Searching films with (010) faces for a given work function

The search covers 10 films with (010) faces and seeks a work function of 5.6 eV, within 0.1 eV. Each step is one PBE calculation in VASP 6.6.1.

The mean nearest-neighbour distance of each candidate is known from earlier calculations and listed below.

| candidate | crystal structure | film | mean nearest-neighbour distance (Å) |
|---|---|---|---|
| MgZn3O4(010) | Amm2 | 4.0 Å | 1.93 |
| TaW(010) | – | 9 Å, Ta at the surface | 2.74 |
| Ca2ZnPt(010) | Amm2 | 4.2 Å | 2.70 |
| Fe3Pd(010) | Cmmm | 4.2 Å | 2.47 |
| Al2InBi2As(010) | Cm | 6.7 Å | 2.62 |
| TaAl(010) | Cmmm | 10.5 Å | 2.79 |
| InSb(010) | Pmmn | 9.0 Å | 3.03 |
| K2CuAs(010) | Cmcm | 19.1 Å | 2.83 |
| TiMo2(010) | Fmmm | 9.1 Å | 2.69 |
| Nb2AsP(010) | Cm | 8.5 Å | 2.50 |

Since earlier results for films with (010) faces mostly pair a larger mean nearest-neighbour distance with a smaller work function, the search is guided by the mean nearest-neighbour distance.

Starting with Ca2ZnPt(010), the calculation gives 2.7 eV.

To raise the result, the next crystal has a smaller mean nearest-neighbour distance: MgZn3O4(010), 1.93 Å, giving 5.6 eV.

This matches the target of 5.6 eV, so this crystal is the one sought. The search ends after two runs.